Refractive index at 589 nm with excitons of crystals that contain chlorine: search for a target value

This search looked among 8 crystals that contain chlorine for one with a refractive index at 589 nm with excitons of 2.254, within 0.030, calculating one candidate after another with G0W0+BSE in VASP. Relaxation of the structures had been done with PBEsol, ahead of the calculations listed here. The mean atomic mass of each candidate was already known and is listed below.

```
candidate    structure  mean atomic mass (u)
Na2GaH4ClO4     P4/nmm                  18.3
Cs2AgAsCl6       Fm-3m                  66.1
Cs2AgSbCl6       Fm-3m                  70.8
Na2AlH4ClO4     P4/nmm                  14.7
Na2InH4ClO4     P4/nmm                  22.0
Na2ScH4ClO4     P4/nmm                  16.2
Cs2AgBiCl6       Fm-3m                  79.5
Na2BH4ClO4      P4/nmm                  13.4
```

Previous results for crystals that contain chlorine indicated that the refractive index at 589 nm with excitons mostly rose with the mean atomic mass, those with a higher mean atomic mass having a higher refractive index at 589 nm with excitons. The search followed this. The search began with Na2InH4ClO4, which gave 1.640. Since the value fell short of the target, Cs2AgSbCl6, with its higher mean atomic mass of 70.8 u, was taken next, giving 2.247. The crystal sought had been found, after two runs.